Which of these 15 crystals that contain titanium reaches a formation energy of -1.1633 eV/atom, to within 0.0700 eV/atom? To find out, we run PBE calculations in GPAW, one crystal after another. From earlier calculations, the volume per atom of every candidate is already known:

```
candidate,volume per atom (Å³)
Ti3Ta (Fm-3m),17.422
TiMo (CsCl type),15.856
TiAl2 (Fddd),16.675
Ti3Ta2VN6 (Amm2),9.864
TiTaAl3Ag (Amm2),16.551
Ba2ZrTiO6 (Fm-3m),14.018
Ti4Ni3P8 (P-4m2),13.664
HfTiSi2 (Pmc2_1),16.204
Ti3CrFe4S8 (P-3m1),14.534
TiMoH (Cm),11.515
Ti4C3N (Pm-3m),10.031
HfTiCN (C2/m),11.166
Zr2HfTiSi4 (Pm),16.958
ZrHfTi2N4 (Cmme),10.854
Ti3Al2WC2 (P3m1),13.713
```

For crystals that contain titanium, earlier calculations suggest that volume per atom and formation energy tend to rise together. The choice of the next candidate follows this trend. For TiMoH, the first candidate, we get -0.1321 eV/atom. We need to come down, so we try Ti3Ta2VN6, whose volume per atom of 9.864 Å³ is smaller. The calculation gives -1.3128 eV/atom. A straight line through the last two results puts the target at a volume per atom of about 10.073 Å³. Of the candidates left, Ti4C3N comes nearest with 10.031 Å³, and it gives -1.1201 eV/atom. This crystal meets the target within the tolerance. The search took three runs in total.